Finding the strain along [100] under uniaxial stress that gives ZrTi2NbSi8 (Pm) its target mean nearest-neighbour distance

This memo tracks a search: for ZrTi2NbSi8 (Pm), what strain along [100] under uniaxial stress brings the mean nearest-neighbour distance to 2.5267 Å within 0.0010 Å? Each run uses PBE in VASP. The settings available for runs are -2, -1, 0, +1 and +2 %, and only those.

The first run, at +1 %, gives 2.5312 Å. So far the result is too high. We know that stretching a crystal usually moves its atoms apart, so that points to -1 % as the next setting. It gives 2.5209 Å.

A straight line through the last two runs reaches the target at about +0.1 %. The nearest available setting is 0 %, which gives 2.5260 Å. Good enough: it is inside the tolerance band around 2.5267 Å, so no further runs are needed.